Goal: a minimum direct gap of 2.10 eV (tolerance 0.03 eV) among 9 crystals that contain sulfur. Method: PBE+D2 in ABINIT, one candidate per run. Structural relaxation was done separately, with PBE+D3(BJ), before these runs. For every candidate, the mean atomic mass was known beforehand. It is listed below.

| candidate | structure | mean atomic mass (u) |
|---|---|---|
| In3Se2S | Cm | 89 |
| Al3Se2S | Cm | 45 |
| MoS2 | R3m | 53 |
| Mo3Se2S4 | P1 | 64 |
| Be3CS | P3m1 | 14 |
| Na4SrS2F2 | P4/mmm | 31 |
| GaS | P6_3mc | 51 |
| MoTeS | Cm | 85 |
| Mo2SeS3 | P3m1 | 61 |

Earlier results for crystals that contain sulfur show that those with a higher mean atomic mass mostly have a smaller minimum direct gap. I use this to guide the choice. I started with MoS2 and obtained 1.77 eV. The result is below the target. Next came Na4SrS2F2, with a lower mean atomic mass of 31 u, which gave 1.82 eV. To bring the value up, I picked Be3CS, with a lower mean atomic mass (14 u), and got 2.12 eV. That matches the target of 2.10 eV within the tolerance, so this is the crystal I was after.